**Search among films with (10-10) faces for a given ionisation energy**

10 films with (10-10) faces. Looking for an ionisation energy of 4.6 eV (within 0.1 eV). One calculation per candidate, r2SCAN in GPAW 26.7.0.

Earlier calculations give the band gap of each candidate. They are listed below.

| candidate | crystal structure | film | band gap (eV) |
|---|---|---|---|
| CdS(10-10) | wurtzite | 3.6 Å | 2.36 |
| ZnSe(10-10) | wurtzite | 10.4 Å | 2.25 |
| SiGe(10-10) | wurtzite | 16.9 Å, H-capped | 0.85 |
| Cd2SeS(10-10) | P6_3mc | 3.7 Å | 2.04 |
| GeSn(10-10) | wurtzite | 7.5 Å, H-capped | 1.06 |
| HgSe(10-10) | P3_121 | 9.8 Å | 1.53 |
| SiC(10-10) | wurtzite | 10.7 Å, H-capped | 3.15 |
| KSnAs(10-10) | P6_3mc | 3.6 Å | 0.70 |
| Cs2MgCdBr6(10-10) | P-3m1 | 13.1 Å | 4.05 |
| MgO(10-10) | wurtzite | 5.7 Å | 3.59 |

We pick using a trend seen before in films with (10-10) faces. Those with a larger band gap mostly have a higher ionisation energy. The trend is not assumed beyond films with (10-10) faces.

1. Cd2SeS(10-10) first. Result: 5.8 eV.
2. Over target, so smaller band gap next. Candidate KSnAs(10-10), band gap 0.70 eV. Result: 4.4 eV.
3. From the last two results, a straight line points to a band gap of about 0.89 eV. Ran SiGe(10-10) (0.85 eV): 4.4 eV.
4. Too low a result points to a larger band gap, and GeSn(10-10), at 1.06 eV, is calculated next, yielding 4.6 eV.

This crystal is the one we wanted. Search done after four runs.